The aim is to find the thickness of a hydrogen-capped film with (111) faces at which the minimum direct gap of Si (diamond) reaches 2.02 eV, within 0.01 eV. Calculations with r2SCAN in VASP answer this. The geometries used here come from an earlier relaxation with PBEsol. Calculations could be carried out at 9.4, 12.6, 15.7 and 18.8 Å and at no other settings.

The first run, at 9.4 Å, gives 2.16 eV. Since the first setting lies at one end of the range, a result that is too high leaves only one side open. The search moves to 12.6 Å. This run gives 2.07 eV.

The target has not yet been reached in this direction. We go on to 18.8 Å. The result is 1.98 eV. The runs at 12.6 Å and 18.8 Å lie on opposite sides of the target. The next setting, 15.7 Å, lies between them. It yields 2.02 eV. The tolerance is met, and the search stops after four runs.